**Search over strain along [0001] under uniaxial stress for a target uniaxial stress in W2MoSe2S4 (P3m1)**

We asked at which strain along [0001] under uniaxial stress the uniaxial stress of W2MoSe2S4 (P3m1) reaches −1.784 GPa, to within 0.100 GPa, and answered this with GFN1-xTB calculations in tblite 0.8.0. The setting can take only the values -2, -1, +1 and +2 %, and no other values were available for the calculations.

The first run, at +2 %, gives 1.231 GPa. Our value is too high. We know that more stretching needs more tensile stress, so the next setting to try is +1 %, and it yields 0.680 GPa.

Moving in the same direction, but further, to −1 %, gives −0.790 GPa. A straight line through the last two runs reaches the target at about −2.4 %. The nearest available setting is −2 %, which gives −1.715 GPa. This is within the tolerance of the target, and the search ends here.